The question is which strain along [100] under uniaxial stress brings the volume per atom of In5As4P (I-4) to 26.74 Å³, within 0.01 Å³. Calculations with LDA in Quantum ESPRESSO answer it. Runs are possible only at -3, -2, -1 and 0 %.

Starting at 0 % yields 26.82 Å³. The value so far is too high. It is known that stretching a crystal usually gives it more volume. This points to −1 %. The run there gave 26.74 Å³. This meets the target of 26.74 Å³ within the tolerance. The search stops after two runs.